To find the biaxial strain in the (100) plane at which La2ScAlO6 (C2/m) had a minimum direct gap of 4.19 eV, within 0.02 eV, a series of LDA calculations was run in Quantum ESPRESSO. Runs were possible at -1.5, 0, +1.5 and +3 % and at no intermediate or further settings.

The search began at 0 %, which gave 4.06 eV. The value was too low. Since one run alone did not show which way to go, a second run followed at -1.5 %, giving 4.18 eV. This was within the tolerance, and the search ended there.